Goal: a formation energy of -0.906 eV/atom, within 0.100 eV/atom, among 12 crystals of space group P2/c. Method: SevenNet-0 in SevenNet, applied to one candidate after another. Previous calculations already give one property for each candidate. That property is the volume per atom. The table shows it.

| candidate | volume per atom (Å³) |
|---|---|
| HfTiO4 | 13.00 |
| Zr4CN | 17.24 |
| YNbO4 | 12.69 |
| ZrHfSi4 | 16.35 |
| TaInO4 | 12.53 |
| NbInO4 | 12.64 |
| ScNbO4 | 12.08 |
| TaAuO4 | 13.66 |
| TiSiGe | 15.18 |
| ZrTiSi4 | 15.36 |
| CaCuAuSn2 | 23.37 |
| ScTaO4 | 12.00 |

For crystals of space group P2/c, volume per atom and formation energy tend to rise together. A larger volume per atom mostly means a higher formation energy. This trend steers the search.

We calculate CaCuAuSn2 first. Its formation energy is -0.416 eV/atom. Too high. The next choice is Zr4CN, whose volume per atom is smaller, at 17.24 Å³. Its result is -0.924 eV/atom. This is the crystal we were looking for. Its result matches the target, -0.906 eV/atom.